**Finding a crystal with a chosen lattice parameter a among crystals of space group Immm that contain sulfur**

Calculations with PBE in CP2K 2026.2 are made for one candidate after another, to find which of 11 crystals of space group Immm that contain sulfur has a lattice parameter a of 4.22 Å within 0.04 Å.

For all candidates the mean atomic mass is known in advance, as listed here.

| candidate | mean atomic mass (u) |
|---|---|
| SnBi2SeS2 | 113.3 |
| La3SeS2 | 93.3 |
| Cd7Se5S2 | 89.0 |
| Mg3Zn2S5 | 36.4 |
| Rb2PtS2 | 86.0 |
| SnPb2S3 | 104.9 |
| Ge7Se5S2 | 69.1 |
| SnBi2S3 | 105.5 |
| NbPS | 52.0 |
| Pb3SeS2 | 127.4 |
| Pb7Se5S2 | 136.4 |

Previous calculations on crystals of space group Immm that contain sulfur show a tendency for the lattice parameter a to be larger when the mean atomic mass is higher, and this informs the selection.

The calculation for Pb3SeS2, the first candidate, gives a lattice parameter a of 4.29 Å. As the value is above the target, SnBi2S3 is tried next, having a lower mean atomic mass (105.5 u). It yields 4.62 Å. The result for SnBi2S3 moved away from the target, contrary to the rule of thumb. The mean atomic mass therefore does not decide the matter alone. The search continues. Since the result is too high, Ge7Se5S2 is chosen next for its lower mean atomic mass of 69.1 u. The result is 3.97 Å. From a straight line through the last two points, a mean atomic mass of about 83.1 u is expected to meet the target. Rb2PtS2 comes closest at 86.0 u and gives 3.70 Å. Against the rule of thumb, Rb2PtS2 lies further from the target. Other factors besides the mean atomic mass evidently play a part, and the search goes on. As the value is below the target, SnPb2S3 is tried next, having a higher mean atomic mass (104.9 u). It yields 4.22 Å. This crystal fulfils the requirement. No further candidates are examined.